The question here is which of 10 crystals that contain zinc has a minimum direct gap of 2.75 eV to within 0.10 eV. We calculate the minimum direct gap candidate by candidate with SCAN, using GPAW. All structures were taken from an earlier relaxation with PBEsol. The mean atomic mass of each candidate is already available, as the following table shows.

| candidate | structure | mean atomic mass (u) |
|---|---|---|
| ZnCdSn2O6 | R3 | 51.12 |
| ZnS | zinc blende | 48.72 |
| HgZnTe2 | P-4m2 | 130.29 |
| Cu2ZnSnS4 | I-42m | 54.93 |
| Zn8Se3S5 | P3m1 | 57.52 |
| MgZnO2 | R-3m | 30.42 |
| ZnCdHgTe3 | P3m1 | 126.86 |
| ZnGeO3 | R-3 | 37.20 |
| Mg2ZnCdTe4 | Pm | 92.10 |
| MnZnO3 | I4/mcm | 33.66 |

Earlier work on crystals that contain zinc shows that their mean atomic mass and minimum direct gap mostly move in opposite directions: a higher mean atomic mass tends to mean a smaller minimum direct gap. This informs our choice. The first candidate is ZnCdSn2O6, with a minimum direct gap of 1.89 eV. The result falls short of the target, which points to a lower mean atomic mass. We therefore take MgZnO2 (30.42 u) and obtain 3.63 eV. Following a straight line through the previous two results, the target lies at a mean atomic mass of about 40.89 u. We therefore take ZnGeO3, whose mean atomic mass of 37.20 u is closest among the rest, and obtain 3.12 eV. From a linear estimate based on the last two results, the target corresponds to a mean atomic mass near 42.12 u. The closest remaining candidate is ZnS (48.72 u), which yields 2.72 eV. The result falls within the tolerance, so this is the crystal the search was after.